# Finding the pressure at which FeNiBP (Pm) reaches a target change in volume per atom

To find the pressure that gives FeNiBP (Pm) a change in volume per atom of −1.039 % (within 0.100 %), I ran a series of LDA calculations in SIESTA. The set of settings is fixed at 2, 4, 6 and 8 GPa, and runs outside that set are not possible.

The first run, at 6 GPa, gives −2.209 %.
Since the result is too low and a single run cannot tell the direction, I checked 8 GPa as well. The result there is −2.897 %.
Drawing a straight line through the last two points puts the target near 2.6 GPa. I used 2 GPa, the closest available setting, and got −0.766 %.
Going between 2 GPa and 6 GPa, where the target must lie, the run at 4 GPa gives −1.506 %.
Between the neighbouring settings 2 GPa and 4 GPa the result passes through −1.039 %, but neither run lands within tolerance, so no setting qualifies. The nearest is 2 GPa, giving −0.766 %. A linear estimate between the two places the target near 2.7 GPa.